To find the share of N replaced by P at which BN (wurtzite) has a lattice parameter a of 3.070 Å (within 0.030 Å), calculations were run with PBEsol using GPAW. Within this data set, results can only be looked up at 0, 16.7, 50, 83.3 and 100 %.

A first run is made at 0 %. It gives 2.540 Å.

The search started at one end of the available settings. That first value is too low, so the remaining candidates all lie on one side, and 50 % comes next. Its result is 2.877 Å.

Drawing a straight line through the last two results puts the target near 79 %. The closest setting that can be used is 83.3 %, and it gives 3.081 Å.

The result is within the tolerance, so the search stops here.